I am searching 15 crystals that contain nitrogen for a minimum direct gap of 2.42 eV, within 0.10 eV, calculating one candidate at a time with LDA in Quantum ESPRESSO. The crystal structures had been relaxed with r2SCAN before these calculations.

Known beforehand for all candidates: the mean atomic mass, as follows.

| candidate | mean atomic mass (u) |
|---|---|
| YIn5N6 (P31m) | 62.3 |
| InBN2 (P-4m2) | 38.4 |
| Si3N4 (P6_3/m) | 20.0 |
| ScAlN2 (Cm) | 25.0 |
| YScAlN3 (Imm2) | 33.8 |
| CuCSN (P6_3mc) | 30.4 |
| Sc3Si2N3O4 (I-4m2) | 24.8 |
| Al3GaB2N6 (P3m1) | 21.4 |
| BaTaNO2 (P4/mmm) | 72.9 |
| Si5GeN8 (Pm) | 23.2 |
| GaB2N3 (Imm2) | 22.2 |
| YScIn2N4 (P4mm) | 52.4 |
| ScInN2 (I4_1/amd) | 46.9 |
| TaAgN2 (R-3m) | 79.2 |
| HfNbNO3 (P2_1) | 55.6 |

I go by a trend among crystals that contain nitrogen: a higher mean atomic mass usually comes with a smaller minimum direct gap.

I started with Si5GeN8 and got 4.15 eV.

To bring the value down I chose YScIn2N4, whose mean atomic mass of 52.4 u is higher. Its result is 0.57 eV.

The last two results point, along a straight line, to a mean atomic mass near 37.3 u. I ran InBN2, whose mean atomic mass is 38.4 u, and got 0.80 eV.

The result is below the target, so I picked Sc3Si2N3O4, with a lower mean atomic mass of 24.8 u. Result: 2.19 eV.

The search turns up nothing further. What I have so far, together with the rule behind the search, places the wanted mean atomic mass between 23.2 u and 24.8 u. I have no untried candidate in that range. My closest result remains 2.19 eV, for Sc3Si2N3O4.